Which of 10 crystals of two elements has a volume per atom of 15.00 Å³, within 0.70 Å³? To find out, we calculate the volume per atom with PBE in VASP, one candidate at a time. To guide the search, the mean atomic mass of each candidate is listed below:

```
candidate	structure	mean atomic mass (u)
Mo3Si4	Pm-3m	57.17
In3Cl	Cu3Au type	94.98
KAs3	I4/mmm	65.97
Zr5F	P-6m2	79.19
BeB12	Pm-3m	10.67
Hf2Mo	R-3m	150.98
CrO2	rutile	28.00
ZrSe3	P2_1/m	82.03
Ti2Al	cubic Laves	40.91
Al2P3	P-4m2	29.38
```

The choice is guided by a pattern seen earlier in crystals of two elements. Those whose mean atomic mass is higher mostly have a larger volume per atom. The first candidate is CrO2, with a volume per atom of 9.63 Å³. Since the value falls short, we look for a higher mean atomic mass and choose KAs3, with 65.97 u. Its result is 22.65 Å³. On a straight line through the last two results, the target falls at a mean atomic mass of about 43.66 u. So we try Ti2Al, the closest one left at 40.91 u, and get 17.09 Å³. A straight line through the last two results puts the target at a mean atomic mass of about 31.49 u. Of the crystals left, Al2P3 comes closest, at 29.38 u, and it gives 16.84 Å³. So the search closes without a find. To reach the target of 15.00 Å³, the guiding rule and the numbers gathered so far call for a mean atomic mass between 28.00 u and 29.38 u. None of the candidates left to try sits there, and the nearest value we saw was 16.84 Å³, for Al2P3.